Target: band gap of HfSnO4 (Cmmm) equal to 3.966 eV, tolerance 0.020 eV. Variable: strain along [100] under uniaxial stress. Method: G0W0@PBEsol. Program: VASP. Structural relaxation was performed separately, with PBEsol. Runs are available only at the following settings: -2.4, -1.2, 0, +1.2 and +2.4 %.

Run 1, at -1.2 %: 4.070 eV. Result too high. To establish the direction, the next run is at 0 %: 3.977 eV. This meets the target within the tolerance, which concludes the search.